What biaxial strain in the (10-10) plane brings CdSe (wurtzite) to the wanted volume per atom

Problem: find the biaxial strain in the (10-10) plane for which the volume per atom of CdSe (wurtzite) is 30.5 Å³, within 0.1 Å³. Method: calculations with PET-OMat-S, carried out in UPET 0.3.1. Keep in mind that the crystal can be computed at -2, -1, 0, +1 and +2 % only.

A first run is made at 0 %, and it gives 29.9 Å³.

The value so far is too low. Since stretching a crystal usually gives it more volume, the next setting to try is +2 %, which gives 30.5 Å³. This meets the target of 30.5 Å³ within the tolerance, and the search ends.